Adjusting the pressure to set the mean nearest-neighbour distance of AlAs (zinc blende)

We want to find the pressure at which AlAs (zinc blende) has a mean nearest-neighbour distance of 2.394 Å, give or take 0.002 Å. The runs use GFN1-xTB in tblite. Keep in mind that calculations can be run only at 0, 1, 2 and 3 GPa, so the answer has to be one of these settings.

At 3 GPa, the first calculation gives 2.384 Å. The result so far is too low, and pressure usually brings the atoms closer together. On that basis the search continues with 2 GPa, which returns 2.394 Å. This is within the tolerance, so the search ends here.